Calculations with GFN1-xTB in tblite were used to find at which share of Se replaced by Te the mean nearest-neighbour distance of BeSe (zinc blende) came to 2.34 Å, within 0.01 Å. The available settings were limited to 0, 16.7, 50, 83.3 and 100 %, and no runs were made at other values.

At 16.7 %, the starting point, the result was 2.24 Å. The result fell short of the target, but one run alone did not indicate the direction. A second run at 83.3 % gave 2.34 Å. The result lay within the tolerance around the target of 2.34 Å, so no further run was made.